Target: a change in volume per atom of 1.726 %, within 0.100 %, among 11 antimony-doped crystals that contain carbon. Candidates are computed in turn with PBE in GPAW. The distance to the site's neighbours of every candidate is known from earlier calculations and listed below.

| candidate | crystal structure | defect | mean distance to neighbours (Å) |
|---|---|---|---|
| Si6Ge5C | Pmm2 | Sb-doped, cell of 24 atoms | 2.596 |
| SnGeSiC | R3m | Sb-doped, cell of 32 atoms | 2.553 |
| Si2GeC | I-42d | Sb-doped, cell of 32 atoms | 2.542 |
| Si2Ge3C | P3m1 | Sb-doped, cell of 24 atoms | 2.571 |
| TiSi5C6 | P3m1 | Sb-doped, cell of 48 atoms | 2.089 |
| SiSnC2 | P3m1 | Sb-doped, cell of 32 atoms | 2.101 |
| Si6SnC | R3m | Sb-doped, cell of 32 atoms | 2.725 |
| SiGe2C | P3m1 | Sb-doped, cell of 36 atoms | 2.194 |
| SiC | I-4m2 | Sb-doped, +0.5% biaxial strain in the (001) plane, cell of 32 atoms | 2.084 |
| Si3Ge3C2 | P3m1 | Sb-doped, cell of 32 atoms | 2.520 |
| GeC | P6_3mc | Sb-doped, cell of 36 atoms | 2.123 |

For antimony-doped crystals that contain carbon, earlier results suggest that the change in volume per atom is mostly larger where the distance to the site's neighbours is larger, so the choice follows the distance to the site's neighbours. Starting with Sb-doped Si6SnC, the calculated change in volume per atom is 5.095 %. This is too high. The next candidate should have a smaller distance to the site's neighbours. Sb-doped GeC, at 2.123 Å, gives 1.760 %. This crystal fits the target, so the search stops here.